We calculate the maximum zone-centre phonon frequency without LO shift of 10 crystals that contain magnesium one by one with PW91 in SIESTA 5.4.2 until one reaches 621.45 cm⁻¹ within 20.00 cm⁻¹.

Earlier calculations give the bulk modulus of each candidate, as the following table lists.

| candidate | bulk modulus (GPa) |
|---|---|
| Mg3P2 (P-3m1) | 60.14 |
| MgSnN2 (P3m1) | 109.05 |
| KMgAs (P4/nmm) | 26.85 |
| Mg3TeSeS (P3m1) | 42.35 |
| MgSnN2 (R3m) | 108.08 |
| MgHg2N2 (P-3m1) | 102.06 |
| Mg2CdSb2 (P-3m1) | 41.77 |
| MgGeN2 (R3m) | 121.01 |
| Mg2ZnCdO4 (P4mm) | 136.97 |
| MgCdAsCl (P-6m2) | 44.01 |

For crystals that contain magnesium, earlier results link a higher bulk modulus to a mostly higher maximum zone-centre phonon frequency without LO shift, and the search relies on this link. We begin with Mg2CdSb2, which gives 210.78 cm⁻¹. The value falls short of the target, so we move to MgGeN2, whose bulk modulus of 121.01 GPa is higher. It gives 775.89 cm⁻¹. A straight line through the last two results puts the target at a bulk modulus of about 99.35 GPa. Of the remaining candidates, MgHg2N2 comes closest, with 102.06 GPa, and gives 385.81 cm⁻¹. From a linear estimate through the last two results, the target lies at a bulk modulus of about 113.51 GPa. The closest remaining crystal, MgSnN2 (P3m1) (109.05 GPa), gives 628.01 cm⁻¹. This crystal is the one the search looks for, so it ends here.